# Finding a wanted longitudinal speed of sound among crystals that contain cobalt

The task is to find, among 12 crystals that contain cobalt, one with a longitudinal speed of sound of 7.04 km/s, to within 0.06 km/s. Each candidate needs its own PET-OMat-S calculation in UPET. The mean atomic mass is known for all candidates and appears in the following table.

```
candidate       structure  mean atomic mass (u)
TaCo2Rh            P4/mmm                   100
MnFe2Co2Ni7          Pmmm                    58
AlCoAg               P3m1                    65
Co4Ni2Cu5Pt          Pmm2                    72
TiTaCo9W             P3m1                    79
Mn2Al3InCo2          Fmmm                    53
CoRh                   Pm                    81
MnCoNiPt             Pmm2                    92
CoIrSi4              R-3m                    61
AlFe2Co4Ge         P4/nmm                    56
NaLiCo2O4            C2/m                    26
CoPdSi       half-Heusler                    64
```

Past results for crystals that contain cobalt guide the search. In these crystals a higher mean atomic mass mostly means a lower longitudinal speed of sound.

First you compute AlFe2Co4Ge and get 6.12 km/s. The value is too low. Next is NaLiCo2O4, whose mean atomic mass of 26 u is lower, and the result is 7.07 km/s. That matches the target of 7.04 km/s, and the search ends after two runs.